For Al2CoCu (P4/mmm), the pressure is varied until the lattice parameter c equals 5.93 Å within 0.01 Å. Each run is a PBEsol calculation in VASP. Calculations can be carried out for 0, 2.5, 5, 7.5 and 10 GPa only, and at no other setting.

Starting at 0 GPa, the calculation gives 5.97 Å.

Status: too high. Because pressure usually shortens the lattice parameters, the search moves to 5 GPa, which yields 5.89 Å.

From a straight line through the two latest results, the target falls at roughly 2.5 GPa. The closest available setting is 2.5 GPa. It yields 5.93 Å.

This satisfies the tolerance, so no further runs are needed. Total: three runs.